We seek, among 15 crystals that contain phosphorus, one with an effective hole mass of 0.126 mₑ (tolerance 0.020 mₑ). Candidates are calculated one by one with LDA in SIESTA. Structural relaxation had been carried out beforehand with PBEsol. From earlier calculations, the minimum direct gaps of the candidates are as follows.

```json
[
  {"candidate": "Al2AsP", "structure": "R3m", "minimum direct gap (eV)": 2.17},
  {"candidate": "AlInP2", "structure": "P3m1", "minimum direct gap (eV)": 1.61},
  {"candidate": "Ca3Li3SbAsP", "structure": "P-6", "minimum direct gap (eV)": 0.95},
  {"candidate": "GaIn2P3", "structure": "P3m1", "minimum direct gap (eV)": 0.53},
  {"candidate": "ZnSnP2", "structure": "I-42d", "minimum direct gap (eV)": 0.86},
  {"candidate": "Ga5SbP4", "structure": "I-4m2", "minimum direct gap (eV)": 0.72},
  {"candidate": "Al2InAs2P", "structure": "I-4m2", "minimum direct gap (eV)": 1.20},
  {"candidate": "Al3Ga2As4P", "structure": "I-4m2", "minimum direct gap (eV)": 1.17},
  {"candidate": "Ga5SbAs2P2", "structure": "Cm", "minimum direct gap (eV)": 0.41},
  {"candidate": "Sc2AlGa3PN5", "structure": "P3", "minimum direct gap (eV)": 2.23},
  {"candidate": "TaPb2PO6", "structure": "Amm2", "minimum direct gap (eV)": 1.77},
  {"candidate": "AlGa2P3", "structure": "P3m1", "minimum direct gap (eV)": 1.84},
  {"candidate": "Ga4InP5", "structure": "R3m", "minimum direct gap (eV)": 1.07},
  {"candidate": "ZnBeGeSnP4", "structure": "I-4", "minimum direct gap (eV)": 1.21},
  {"candidate": "AlGa5P6", "structure": "P3m1", "minimum direct gap (eV)": 1.33}
]
```

Earlier results for crystals that contain phosphorus show that those with a larger minimum direct gap mostly have a larger effective hole mass. This guides the choice.

The first candidate is AlGa2P3. Its effective hole mass comes out at 0.236 mₑ. Too high. We therefore take AlInP2, whose minimum direct gap is smaller (1.61 eV), and obtain 0.292 mₑ. AlInP2 does not follow the rule of thumb: its result lies further from the target. Other factors besides the minimum direct gap matter, and we continue. Since the value exceeds the target, we choose a smaller minimum direct gap: Ga4InP5 (1.07 eV), which gives 0.244 mₑ. Above target, so the next candidate has a smaller minimum direct gap. This is Ga5SbP4, at 0.72 eV, giving 0.165 mₑ. A linear estimate from the last two results gives a minimum direct gap of roughly 0.55 eV. The closest remaining candidate is GaIn2P3, at 0.53 eV, which gives 0.137 mₑ. This is the crystal we were looking for, so the search ends here.